### Si2GeC (P-4m2): determination of the strain along [110] under uniaxial stress required for a specified volume per atom

The task is to find the strain along [110] under uniaxial stress at which the volume per atom of Si2GeC (P-4m2) reaches 14.92 Å³, to within 0.01 Å³. Calculations with PBEsol in GPAW are used to answer it. The settings that can be calculated are -1.6, -0.8, 0, +0.8 and +1.6 %. Values in between cannot be run.

We began at +0.8 %, which gives 15.06 Å³. The result stands too high, and stretching a crystal usually gives it more volume. On that basis 0 % is chosen next and gives 15.01 Å³. The last two runs, joined by a straight line, point to about -1.44 %. The run at -1.6 %, the nearest available, gives 14.90 Å³. The results at -1.6 % and 0 % straddle the target. A run at -0.8 %, in between, gives 14.96 Å³. The search ends without a match. Settings -1.6 % and -0.8 % are adjacent and bracket the target of 14.92 Å³, yet both fall outside tolerance. -1.6 % comes closest with 14.90 Å³, and linear interpolation places the target at roughly -1.33 %.